The defect formation energy of point defects in crystals that contain titanium and the search for a match

Which of 12 point defects in crystals that contain titanium has a defect formation energy of 4.172 eV, within 0.200 eV? We calculate the defect formation energy for one candidate at a time, with PBEsol in VASP.

Earlier calculations supply one number per candidate: its outward shift of the neighbours. The table gives these numbers.

| candidate | crystal structure | defect | mean outward shift of neighbours (Å) |
|---|---|---|---|
| Hf2TiCN2 | P3m1 | Hf vacancy (next to 6 N), cell of 23 atoms | 0.10 |
| TiAl | WC type | Ti vacancy, cell of 35 atoms | 0.03 |
| Ti8C5 | R-3m | Ti vacancy (4-fold site), cell of 25 atoms | 0.07 |
| Ba3ZrTi2O9 | Cmm2 | O vacancy (next to 1 Ti), cell of 29 atoms | 0.30 |
| Ti4MoN5 | C2/m | N vacancy (next to 2 Mo and 4 Ti), cell of 29 atoms | 0.04 |
| Ti2TaN3 | P-3m1 | Ta vacancy, cell of 47 atoms | 0.01 |
| ZrTi3Si3Ge | Pm | Si vacancy (site 2 of 3), cell of 31 atoms | -0.02 |
| Ti2TaNbRu4 | R-3m | Nb-on-Ru antisite (next to 1 Nb, 3 Ta and 4 Ti), cell of 32 atoms | -0.01 |
| Ba2ZrTiO6 | Fm-3m | Zr vacancy, cell of 39 atoms | 0.10 |
| ZrTi3P2Te4 | – | Ti vacancy (site 3 of 3), sheet, cell of 19 atoms | 0.07 |
| PbTiO3 | P4mm | Pb vacancy, cell of 29 atoms | 0.20 |
| Ti2CN | P4/mmm | C vacancy, cell of 31 atoms | 0.09 |

Among point defects in crystals that contain titanium, a larger outward shift of the neighbours mostly goes with a higher defect formation energy, according to earlier results. The search uses this to pick the next candidate.

1. First up is the Ti vacancy in ZrTi3P2Te4, with a defect formation energy of 3.765 eV.
2. That is too low. So the next crystal should have a larger outward shift of the neighbours. We pick the C vacancy in Ti2CN, with 0.09 Å. It gives 0.760 eV.
3. The result for the C vacancy in Ti2CN moved away from the target, against the rule of thumb. So the outward shift of the neighbours is not all that counts. The search goes on. To bring the value up, we need a larger outward shift of the neighbours. The Pb vacancy in PbTiO3 has 0.20 Å and gives 4.134 eV.

So the search has found its crystal. It took three runs.